**Finding the biaxial strain in the (010) plane that gives CoNi3Si8 (Cmmm) a desired mean nearest-neighbour distance**

We want to find the biaxial strain in the (010) plane at which CoNi3Si8 (Cmmm) has a mean nearest-neighbour distance of 2.333 Å, to within 0.001 Å, using SevenNet-l3i5 calculations in SevenNet. Calculations are available only at the following settings: 0, +0.75, +1.5 and +2.25 %.

A first calculation at 0 % yields 2.323 Å. With the result too low, we can rely on a simple physical fact: stretching a crystal usually moves its atoms apart. The setting that this suggests next is +1.5 %, and it gives 2.329 Å. A linear estimate from the last two points puts the target near +2.50 %, so we run at +2.25 %, the closest setting, and obtain 2.333 Å. The result lies within the tolerance of the target value, so no further runs are needed.

For reference, all of the runs discussed so far are collected in the following table in the order in which they were made.

| strain (%) | mean nearest-neighbour distance (Å) |
|---|---|
| 0 | 2.323 |
| 1.5 | 2.329 |
| 2.25 | 2.333 |